Searching crystals of space group P2 for a given minimum direct gap

Let's find a crystal among 8 crystals of space group P2 whose minimum direct gap is 4.0 eV, within 0.1 eV. We run SIESTA with WC on one candidate at a time. We took the structures as relaxed with PBEsol and did not relax them again. The table below gives the mean atomic mass of each candidate, which we know in advance.

| candidate | mean atomic mass (u) |
|---|---|
| SnCO4 | 32.45 |
| SiCO4 | 17.35 |
| NbVIn2O8 | 41.79 |
| TiSiO4 | 23.32 |
| GeCO4 | 24.77 |
| SiGe3O8 | 31.16 |
| NbIn2SbO8 | 47.69 |
| TaNbIn2O8 | 52.62 |

To choose the next candidate, we lean on earlier results for crystals of space group P2, which show that those with a higher mean atomic mass mostly have a smaller minimum direct gap.

Starting with SiGe3O8, the minimum direct gap is 2.3 eV.

With the value below the target, SiCO4 is tried next for its lower mean atomic mass of 17.35 u. The result is 6.5 eV.

A straight line through the last two results puts the target at a mean atomic mass of about 25.57 u. Of the crystals left, GeCO4 comes closest with 24.77 u, and it gives 3.8 eV.

From the last two results, a straight line says we need a mean atomic mass of roughly 24.22 u. Among the remaining crystals, TiSiO4 is nearest with 23.32 u. Its result is 4.0 eV.

So this crystal is the one we wanted, and we are done.